The density of NbReSi2Ge2 (Cm) as a function of biaxial strain in the (001) plane

Using MACE-MPA-0 in MACE 0.3.16, we looked for the biaxial strain in the (001) plane at which the density of NbReSi2Ge2 (Cm) comes to 9.29 g/cm³, allowing a deviation of 0.01 g/cm³. The available runs are restricted to -1, -0.5, 0, +0.5 and +1 %, and intermediate settings were not computed.

The first run, at 0 %, gives 9.18 g/cm³. The value so far is too low, and since stretching a crystal usually lowers its density, the next run moved to -1 %, which gave 9.29 g/cm³. With this the target of 9.29 g/cm³ is met within the tolerance, and the search is complete.